The goal is the share of Nb replaced by Hf that brings the density of Nb3B2 (P4/mbm) to 7.959 g/cm³, within 0.300 g/cm³. We calculate with PBEsol in VASP. Runs exist only at the following settings: 0, 16.7, 50, 83.3 and 100 %.

The search begins at 50 %, which gives 10.752 g/cm³. That is too high, and one run does not show which way to go, so a second run follows at 16.7 %. It gives 9.007 g/cm³. We keep the direction and extend the step to 0 %, which returns 8.035 g/cm³. That matches the target of 7.959 g/cm³ within the tolerance, and the search ends after three runs.